Using VASP 6.6.1 with PBE+rVV10L, the formation energy is calculated for one candidate at a time, to find which of 14 crystals that contain titanium has a value of -0.9099 eV/atom, within 0.1000 eV/atom.

From previous calculations, the mean nearest-neighbour distance is known for all of the candidates. These values are collected in the table.

```
candidate          structure  mean nearest-neighbour distance (Å)
TiSnSe4                 Imma                                 2.61
Ti2N2O                Cmc2_1                                 1.86
Sr2TiRuO6               I4/m                                 2.11
Sr2HfTiO6               P4mm                                 2.15
TiCoNiRu               F-43m                                 2.55
TiWGe                   I4mm                                 2.73
HfTiSe4                 Imma                                 2.60
PbTiO3      cubic perovskite                                 2.14
TiTeO                   P3m1                                 2.28
TiSn2S6                P-3m1                                 2.54
TiCu4S4                I-42m                                 2.31
TiSnS4                  Imma                                 2.48
Li2TiCu2S4                Cm                                 2.32
Sr2TiSnO6             P4/mmm                                 2.14
```

The choice of candidates was guided by a trend seen in earlier results for crystals that contain titanium: those with a larger mean nearest-neighbour distance mostly have a higher formation energy.

TiSn2S6 is calculated first, with a result of -0.7473 eV/atom. Since the result is above the target, a crystal with a smaller mean nearest-neighbour distance is chosen next. This is TiSnS4, whose mean nearest-neighbour distance is 2.48 Å, and it gives -0.8523 eV/atom. The result is within the tolerance, which means this crystal is the answer, found after two runs.